The task: among 9 crystals of four elements, find a crystal with a net spin moment per atom of 0.32 μB, within 0.04 μB. VASP with r2SCAN calculates one candidate after another. A relaxation with PBEsol precedes these calculations and supplies the structures. Earlier calculations give the density of states near the Fermi level of each candidate, as the following table lists.

| candidate | structure | DOS within 0.2 eV of the Fermi level (states/eV per atom) |
|---|---|---|
| Al5CoNi2Ru | Pmm2 | 0.447 |
| ScTiSb2O6 | Pmm2 | 0.223 |
| Cs2TiInH6 | Fm-3m | 0.658 |
| Mn6SiSnC2 | P4/mmm | 0.791 |
| CeMnSbO | P4/nmm | 0.747 |
| Fe2Cu2AsP | P4mm | 0.687 |
| Cs2OsBr3Cl3 | Fmm2 | 0.311 |
| CoNiW2Si2 | R-3m | 0.313 |
| AlRuBi2O6 | R-3 | 0.402 |

Earlier results for crystals of four elements show that those with a higher density of states near the Fermi level mostly have a larger net spin moment per atom, and this guides the choice of the next candidate.

For AlRuBi2O6, the first candidate, the calculated net spin moment per atom is 0.10 μB.

A higher density of states near the Fermi level should raise the value, so we try Al5CoNi2Ru (0.447 states/eV per atom) and find 0.34 μB.

This value meets the target of 0.32 μB, so the search has found its crystal.